## Search among crystals of space group P3m1 that contain lead for a target minimum optical phonon frequency

The search concerns 14 crystals of space group P3m1 that contain lead, of which one with a minimum optical phonon frequency of 20 cm⁻¹ (within 2 cm⁻¹) is wanted. Each minimum optical phonon frequency is calculated separately with PBE in CP2K. The table below lists the mean nearest-neighbour distance of the candidates as known from earlier calculations.

```
candidate  mean nearest-neighbour distance (Å)
GeSnPb4                                 2.8980
GeSnPbC                                 2.3944
Ge3Sn2Pb3                               2.7740
GePb2C                                  2.4787
Pb2SeS                                  2.9386
Si2Ge2PbC                               2.2315
Pb2TeSe                                 3.0320
Ge7Pb                                   2.5390
Ge2PbC3                                 2.0361
CdPbTe2                                 2.9498
SiSn2Pb                                 2.7145
CdPbSe2                                 2.7670
CdPbTeSe                                2.8585
Sn2PbC3                                 2.2283
```

For crystals of space group P3m1 that contain lead, a larger mean nearest-neighbour distance has mostly been found together with a lower minimum optical phonon frequency. The next candidate is chosen on this basis.

A minimum optical phonon frequency of 58 cm⁻¹ is obtained for the first candidate, Si2Ge2PbC. This is too high, so a crystal with a larger mean nearest-neighbour distance is taken next: Ge3Sn2Pb3, with 2.7740 Å. It gives 20 cm⁻¹. This crystal is therefore the one sought, and the search is ended.